One candidate at a time, the volume per atom of 16 crystals that contain indium is calculated with PBE in VASP until one comes to 23.0 Å³ within 0.8 Å³. Each candidate's mean atomic mass is known in advance:

```
candidate     structure  mean atomic mass (u)
InHgSe           P4/mmm                131.46
InAs              Fd-3m                 94.87
In2Se      antifluorite                102.87
InCdS3O4          P-43m                 43.05
Ga2InP3           P-3m1                 57.86
AlIn5N6           P-3m1                 57.09
Ga3InSe2           P6mm                 80.32
In2SiH2          I4/mmm                 51.95
In2GeO4           P-42m                 52.32
Ga3In2As3          P3m1                 82.95
Ga5InP6          P4/mmm                 54.11
CaInH              Cmmm                 51.97
InH         zinc blende                 57.91
AlIn             P6/mmm                 70.90
Al3InN4          I4/mmm                 31.47
Al2InSb3          I-4m2                 89.01
```

The choice is guided by earlier results for crystals that contain indium: where the mean atomic mass is higher, the volume per atom is mostly larger too.

First comes Ga2InP3. Its volume per atom is 18.5 Å³.

The last result is too low, so a crystal with a higher mean atomic mass comes next: AlIn, at 70.90 u. It gives 23.6 Å³.

That matches the target of 23.0 Å³ within the tolerance, so this is the crystal looked for, found after two runs.